Calculations with WC in SIESTA 5.4.2 are used to identify which of 11 crystals that contain cadmium reaches a minimum direct gap of 1.566 eV, within 0.040 eV, by taking the candidates one at a time. It should be kept in mind that the geometries come from a prior relaxation with r2SCAN.

The mean atomic mass is already known for every candidate, and the table below lists it.

| candidate | mean atomic mass (u) |
|---|---|
| HfCdO3 (I4/mcm) | 67.78 |
| Mg2Cd6Se5S3 (Cm) | 75.88 |
| Mg2Cd2Te3S (Pmm2) | 86.04 |
| MgZn2CdS4 (P3m1) | 49.46 |
| CdTiO3 (I4/mcm) | 41.65 |
| Cd5Te3Se2 (Cm) | 110.28 |
| ZnCdSiGeO6 (R3) | 37.45 |
| Cd6TeS5 (C2) | 80.20 |
| MgZn2CdS4 (Amm2) | 49.46 |
| LaCdPO (R-3m) | 74.57 |
| MgCd2S3 (Pmn2_1) | 57.55 |

Earlier results for crystals that contain cadmium show that those with a higher mean atomic mass mostly have a smaller minimum direct gap. This trend guides the choice of which candidate to try next.

We start with Mg2Cd6Se5S3, for which the calculation gives 0.998 eV.

Since the value lies below the target, we turn to a crystal with a lower mean atomic mass, namely MgCd2S3 with 57.55 u, and obtain 1.573 eV.

Because this result meets the target of 1.566 eV within the tolerance, this crystal is the one the search was after.